### Which of the crystals that contain silicon comes closest to a target band gap

Here the task is to pick, out of 13 crystals that contain silicon, one whose band gap is 4.443 eV, within 0.200 eV. Each candidate is run separately with RPBE in VASP 6.6.1. The crystal structures had been relaxed with PBEsol before these calculations.

Already known for every crystal is the mean atomic mass, given in the table below.

| candidate | structure | mean atomic mass (u) |
|---|---|---|
| SiGeO4 | P2_1 | 27.45 |
| ZrSiO4 | C2 | 30.55 |
| MgSiN2 | R-3m | 20.10 |
| Al4SiO8 | C2/m | 20.31 |
| VSiC2 | P3m1 | 25.76 |
| Co3NiSi8 | C2/m | 38.35 |
| SiGe3Pb2 | Cm | 110.06 |
| MgSiN2 | I-42d | 20.10 |
| SiGe | Imm2 | 50.36 |
| SiGeSn2O8 | Cmmm | 38.84 |
| SiGe | Cm | 50.36 |
| SiC | zinc blende | 20.05 |
| Ti3Co3SiGe2 | P-6 | 54.86 |

The choice is guided by a trend seen in earlier results for crystals that contain silicon: a higher mean atomic mass mostly goes with a smaller band gap.

1. A first run on SiGe (Imm2) yields 0.269 eV.
2. To bring the value up, MgSiN2 (R-3m) is next, as its mean atomic mass is lower (20.10 u). The result is 4.433 eV.

With that, the search is over, since this crystal meets the target within tolerance.